The runs below seek the biaxial strain in the (0001) plane at which TaCo3CuW (R3m) has a density of 14.19 g/cm³, within 0.01 g/cm³. All of them were carried out with LDA in VASP 6.6.1. Runs can be carried out at -0.5, 0, +0.5 and +1 % and at no other settings.

At +0.5 %, the starting point, the calculation yields 14.02 g/cm³.

The value so far was too low, and since stretching a crystal usually lowers its density, the search moved to −0.5 %, which gave 14.19 g/cm³. The result falls within the tolerance around the target 14.19 g/cm³, which ended the search after two runs.